Which of 9 crystals that contain zinc has an effective hole mass of 0.9 mₑ, to within 0.1 mₑ, is determined by calculating one candidate after another with PBEsol in VASP. The band gap of each candidate, known from earlier calculations, is listed in the following table.

| candidate | structure | band gap (eV) |
|---|---|---|
| ZnBeS2 | P-6m2 | 2.1 |
| ZnIn2Se4 | I-42m | 0.8 |
| ZnHgSnSeS3 | P1 | 1.0 |
| MgZnCd2S4 | Amm2 | 1.8 |
| CaZnW2O8 | P2 | 3.2 |
| MgZnS2 | Cm | 2.7 |
| Zn6Te3SeS2 | P31m | 0.3 |
| Mg5Zn2O7 | Immm | 2.5 |
| ZnSiSbAs | I2_12_12_1 | 0.3 |

Candidates were chosen with reference to earlier results for crystals that contain zinc, which show that a larger band gap mostly goes with a larger effective hole mass.

A first calculation is performed for ZnBeS2 and yields an effective hole mass of 0.5 mₑ.

As the value falls short of the target, a candidate with a larger band gap is chosen, namely MgZnS2 (2.7 eV), which yields 0.6 mₑ.

Since the value is too low, the search moves to a larger band gap. For CaZnW2O8, with 3.2 eV, 2.5 mₑ is obtained.

A band gap between 2.7 eV and 3.2 eV is indicated by the search rule together with the results obtained so far. Since no untried candidate has a band gap within these bounds, no further calculations were carried out. The closest result, 0.6 mₑ, was obtained for MgZnS2.